The aim was to find the share of S replaced by Te at which the volume per atom of Cd2SeS (R3m) reached 28.744 Å³, within 0.200 Å³. Calculations with PBEsol in VASP 6.6.1 were used to answer this. Runs were possible only at the following settings: 0, 25, 50, 75 and 100 %.

Starting at 100 %, the calculated value was 31.162 Å³. A value that was too high came from the first run, which had used the setting at the end of the range. The search therefore continued with 75 % on the only side left, and this run gave 29.936 Å³.

The last two runs, joined by a straight line, pointed to about 51 %. At 50 %, the closest available setting, the result was 28.753 Å³. With 28.753 Å³ at 50 %, the target was met. In total, three runs were made.

All runs were recorded in the following table in the sequence in which they were made.

| share replaced (%) | volume per atom (Å³) |
|---|---|
| 100 | 31.162 |
| 75 | 29.936 |
| 50 | 28.753 |